At what share of Na replaced by K does the volume per atom of NaCl (rock salt) come to 26.46 Å³, within 0.40 Å³? To answer this, we ran calculations with PBEsol in VASP at a sequence of settings. The set of settings we were able to run comprises 0, 25, 50, 75 and 100 % and nothing else.

The search opened with a run at 75 %, which gave 28.72 Å³. That was higher than wanted, but one run could not show which way to go, so we probed at 50 % as well and found 26.73 Å³. That is close enough to the target of 26.46 Å³, and no further runs were needed.